The task is to find the biaxial strain in the (001) plane at which the in-plane stress of Sn (diamond) reaches -0.4 GPa, within 0.1 GPa, using GFN1-xTB calculations in tblite 0.8.0. Runs are possible at -1.5, -0.75, +0.75 and +1.5 % only, so the answer has to be one of these settings.

Starting at +1.5 %, the calculation gives 0.9 GPa.

So far the result is too high, and because more stretching needs more tensile stress, the search moves to -0.75 %. There the calculation gives -0.4 GPa. This is within the tolerance, and the search ends after two runs.